At which uniaxial strain along x does the volume per atom of TiAl (P4/mmm) come to 16.68 Å³, within 0.03 Å³? This is determined below with PBE in the unnamed plane-wave code. The settings considered here are restricted to -2.5, -2, -1.5, -1, 0, +0.5, +1.5, +2, +2.5 and +3 %.

A first calculation at +1.5 % gives 16.49 Å³. It is known that stretching a crystal usually gives it more volume. With the current value too low, the calculation was therefore repeated at +2.5 %, which yielded 16.66 Å³. With this value, the target of 16.68 Å³ is met within the tolerance, so the search was ended after two runs.